Finding the share of Mo replaced by Nb that gives MoS2 (P6_3/mmc) a wanted density of states near the Fermi level

The task: find the share of Mo replaced by Nb at which MoS2 (P6_3/mmc) has a density of states near the Fermi level of 0.576 states/eV per atom, to within 0.020 states/eV per atom. Each run is an r2SCAN+D3(BJ) calculation in the unnamed code. Only the settings 25, 50, 75 and 100 % are available for runs.

A first run at 25 % gives 0.269 states/eV per atom.
The first result, taken at an end of the range, was too low. That leaves settings on one side only, so we go on with 75 %, which yields 0.579 states/eV per atom.
That is close enough to 0.576 states/eV per atom, so we stop.